Which of 11 crystals of three elements has a degree of spin polarisation near the Fermi level of 101.69 %, within 3.00 %? Candidates are calculated one by one, using PW91 in GPAW. The geometries used here are those obtained from an earlier relaxation with PBE.

The following table gives the known mean atomic mass for every candidate.

| candidate | mean atomic mass (u) |
|---|---|
| MnFe2Ni3 (P2/m) | 57.12 |
| TiGa3O6 (R3) | 35.30 |
| Ni2AuIr (Pmmm) | 126.64 |
| MnRh2Ge (Heusler) | 83.35 |
| KMnP (P4/nmm) | 41.67 |
| Ru4SiGe (P-6m2) | 84.17 |
| Fe2NiPt (P3m1) | 91.37 |
| LiNiO2 (R-3m) | 24.41 |
| InCoNi (P6_3/mmc) | 77.48 |
| Fe4Co3Ni (P4/mmm) | 57.36 |
| InCo4Ge (P-6m2) | 70.53 |

The selection draws on earlier results for crystals of three elements, in which a higher mean atomic mass has mostly been accompanied by a lower degree of spin polarisation near the Fermi level.

The first calculation, for KMnP, yields 44.86 %. Next comes LiNiO2, chosen for its lower mean atomic mass of 24.41 u because the last result was too low, and it yields 100.00 %. The target is met by LiNiO2, at 100.00 %. The search took two runs.